**Setting the in-plane stress of TaP (I4_1md) through the biaxial strain in the (100) plane**

At what biaxial strain in the (100) plane does the in-plane stress of TaP (I4_1md) come to 5.424 GPa, within 1.000 GPa? The runs below, done with PBEsol in VASP 6.6.1, answer this. Keep in mind that we can run it at -3, -1.5, +1.5 and +3 %, and at no other setting.

The first run, at -3 %, gave -10.798 GPa. The value so far is too low. Since more stretching needs more tensile stress, the next setting belongs on the side that corrects this, so I tried +1.5 %, which gives 4.800 GPa. This result is close enough to 5.424 GPa, so no further runs are needed. The search took two runs in total.